This part of the data set records a search for the biaxial strain in the (001) plane that brings the volume per atom of Cs2AgBiBr6 (Fm-3m) to 35.40 Å³, to within 0.07 Å³, using calculations with PBEsol in CP2K. Calculations in this data set can be run only at -2.4, -1.6, -0.8 and 0 %, and no intermediate settings are available.

At 0 %, the starting point, the calculation yields 35.97 Å³.

The result up to here was too high. Given that stretching a crystal usually gives it more volume, the appropriate next setting was -0.8 %, and it gave 35.60 Å³.

A straight line through the last two runs reaches the target at about -1.23 %. The nearest available setting is -1.6 %, and the run there gives 35.23 Å³.

No available setting gives a result within the tolerance of the target. The two neighbouring settings -1.6 % and -0.8 % bracket 35.40 Å³, and the closer of them, -1.6 %, gives 35.23 Å³. A straight line between their results would reach the target at about -1.23 %.